The task is to find the biaxial strain in the plane normal to [001] at which TiO2 (anatase) has a minimum direct gap of 2.62 eV, within 0.01 eV. Calculations with PBE in the unnamed code provide the answer. Only the settings -3, -2.4, -1.8, -1.2, -0.6 and 0 % are available for runs.

The first run, at 0 %, gives 2.43 eV. Since the first run sits at an end of the available range and falls short of the target, the search continues on the one side that is left. The next run uses −1.8 % and gives 2.57 eV. The last two runs, joined by a straight line, suggest about −2.44 %. The closest available choice is −2.4 %, and it yields 2.62 eV. This lies within the tolerance, so the search stops.